**Screening crystals that contain platinum by mean nearest-neighbour distance**

Which of 13 crystals that contain platinum has a mean nearest-neighbour distance of 2.5267 Å, within 0.0100 Å? We calculate the mean nearest-neighbour distance for one candidate at a time with PET-OMAD-S in UPET 0.3.1.

The mean atomic mass of every candidate is already known and is listed below.

```
candidate          mean atomic mass (u)
Pt6SiSn2 (P-6)                   159.55
Al8Ni2PtRu (C2)                   52.45
NiCu9Pt2 (P4/mmm)                 85.06
AgPt (P4/nmm)                    151.48
LaZnGaPt (R3m)                   117.27
AuPt (Imma)                      196.03
PdPtBiSb (P3m1)                  158.06
Pd3Pt5Si4Ge4 (Cm)                106.09
PtSi (NiAs type)                 111.58
Al2Pt4P3I3 (P3m1)                108.99
Pt6Si2Ge (Cmmm)                  144.36
HfPt2 (I4/mmm)                   189.55
PtRu (P4/mmm)                    148.07
```

For crystals that contain platinum, earlier results link a higher mean atomic mass to a larger mean nearest-neighbour distance in most cases. The choice of candidates follows this rule.

1. Starting with Pt6Si2Ge, we get 2.4651 Å.
2. This is too low, so the next candidate has a higher mean atomic mass: Pt6SiSn2, with 159.55 u. It gives 2.5301 Å.

The result matches the target of 2.5267 Å, so this is the crystal sought. The search ends after two runs.